## Selecting a crystal by ionisation energy from among films that contain phosphorus

Among 12 films that contain phosphorus, we look for one whose ionisation energy lies within 0.050 eV of 5.019 eV. The calculations use Quantum ESPRESSO at the PBEsol level, one candidate at a time.

The band gap of each candidate is known from earlier calculations and is listed below.

| candidate | crystal structure | film | band gap (eV) |
|---|---|---|---|
| Ga2InSbP2(100) | I-4m2 | 8.2 Å | 0.625 |
| Ba2TlPCl2(11-20) | P-6m2 | 6.6 Å | 0.172 |
| Al2In3P5(100) | I-4m2 | 6.1 Å | 0.327 |
| MgZn2P2(11-20) | P-3m1 | 5.9 Å | 0.570 |
| GaIn2P3(100) | Imm2 | 8.1 Å | 1.239 |
| Na3PTeS3(001) | – | 14 Å, Te at the surface | 1.629 |
| Ga3SbAsP(010) | Cm | 8.1 Å | 0.861 |
| Mg2P2O7(110) | C2/m | 15.0 Å | 5.033 |
| Li3AgPCl(11-20) | R3m | 7.1 Å | 1.780 |
| AlGa2InP4(010) | Cm | 5.9 Å | 1.095 |
| Al2Ga3P4N(11-20) | R3m | 5.6 Å | 0.516 |
| Al5As3P2(100) | I-4m2 | 4.0 Å | 1.896 |

The search draws on a trend seen in earlier results for films that contain phosphorus, where a larger band gap mostly comes with a higher ionisation energy.

The first candidate is MgZn2P2(11-20), with a calculated ionisation energy of 4.923 eV. As the value falls short of the target, a crystal with a larger band gap is chosen next. This is Ga3SbAsP(010), at 0.861 eV, and the result is 4.931 eV. The last result is short of the target, so the search moves to AlGa2InP4(010), which has a larger band gap (1.095 eV). It returns 5.638 eV. The search ends here without a match. On the basis of the results so far and the rule guiding the search, the wanted crystal should have a band gap between 0.861 eV and 1.095 eV, but none of the candidates not yet calculated falls in that range. The closest result was that of Ga3SbAsP(010), at 4.931 eV.